The task is to find a crystal with a formation energy of -0.34 eV/atom, within 0.04 eV/atom, among 11 crystals that contain indium. Each candidate is calculated separately with PBE in SIESTA 5.4.2.

The table below lists the volume per atom of each candidate, as known from earlier calculations.

```
candidate            volume per atom (Å³)
BaInAs (P3m1)                      33.914
In3Sn2 (C2/m)                      28.339
Al4InSb2P3 (Cm)                    25.699
LaIn3 (Cu3Au type)                 27.715
Ga3InP4 (R3m)                      22.647
ScInSi2O7 (C2)                     12.150
ScInN2 (P4/mmm)                    12.477
AlGaIn2Se6 (P-6m2)                 25.924
In3Pb2 (C2/m)                      30.084
Na8Li3InPb4 (P-6m2)                29.864
AlIn6As5P2 (Cm)                    28.146
```

The choice is guided by a trend seen in earlier results for crystals that contain indium. In these, the formation energy is mostly higher where the volume per atom is larger.

Starting with In3Sn2, we obtain 0.03 eV/atom. Since the value is too high, the next candidate should have a smaller volume per atom. For Al4InSb2P3 (25.699 Å³), the result is -0.34 eV/atom. This value is close enough to the target of -0.34 eV/atom. The search among the crystals ends here.